We have 8 crystals of space group P-4m2 and want the one whose minimum direct gap is 0.290 eV, within 0.070 eV. Each candidate gets its own LDA calculation in CP2K, one after another.

Earlier calculations provide the volume per atom for all of the candidates, collected in this table:

```json
[
  {"candidate": "Ca2SO", "volume per atom (Å³)": 16.816},
  {"candidate": "Al3BP2N2", "volume per atom (Å³)": 12.523},
  {"candidate": "InAlSb2", "volume per atom (Å³)": 30.903},
  {"candidate": "Al6AsP5", "volume per atom (Å³)": 20.371},
  {"candidate": "Zn2TeS", "volume per atom (Å³)": 22.787},
  {"candidate": "Cd3HgTe4", "volume per atom (Å³)": 33.640},
  {"candidate": "ZrTi3O8", "volume per atom (Å³)": 11.726},
  {"candidate": "TiSiS4", "volume per atom (Å³)": 20.562}
]
```

For crystals of space group P-4m2, earlier results show that the volume per atom and the minimum direct gap mostly move in opposite directions, with a larger volume per atom going along with a smaller minimum direct gap, and that guides the search. The first candidate is TiSiS4, with a minimum direct gap of 1.058 eV. The value lies above the target. A crystal with a larger volume per atom should help, so InAlSb2 (30.903 Å³) is next, giving 0.615 eV. We're above the target, so we pick Cd3HgTe4, whose volume per atom of 33.640 Å³ is larger. That gives 0.300 eV. This is the one we wanted, and the search ends after three runs.